Which of 10 crystals with the half-Heusler structure has an elastic constant C11 of 96.8 GPa, within 9.0 GPa? The elastic constant C11 is calculated with PBE in GPAW, one candidate at a time.

The volume per atom of each candidate is known from earlier calculations and is listed below.

| candidate | volume per atom (Å³) |
|---|---|
| HfNiSi | 16.21 |
| PdMoSi | 17.34 |
| LiMgBi | 23.56 |
| PtMoSi | 17.31 |
| RuMoSi | 16.30 |
| NiMoSi | 14.67 |
| LiAgSe | 20.50 |
| IrMoSi | 16.71 |
| MgAuSn | 22.93 |
| ZrPtSi | 19.16 |

Among crystals with the half-Heusler structure, those with a larger volume per atom have mostly had a lower elastic constant C11 in earlier results, and the search uses this as a guide.

For PdMoSi, the first candidate, the elastic constant C11 comes out as 148.4 GPa. Too high. Moving to a larger volume per atom, the next candidate is ZrPtSi (19.16 Å³), with a result of 219.8 GPa. The result for ZrPtSi moved away from the target, contrary to the working rule, so the volume per atom does not determine the outcome alone. The search continues. Since the value exceeds the target, a crystal with a larger volume per atom is chosen next. This is LiMgBi, at 23.56 Å³, which gives 44.7 GPa. From a straight line through the last two results, the target corresponds to a volume per atom of about 22.25 Å³. The nearest candidate left is MgAuSn, with 22.93 Å³. It gives 97.7 GPa. This matches the target within the tolerance, so this crystal is the one sought.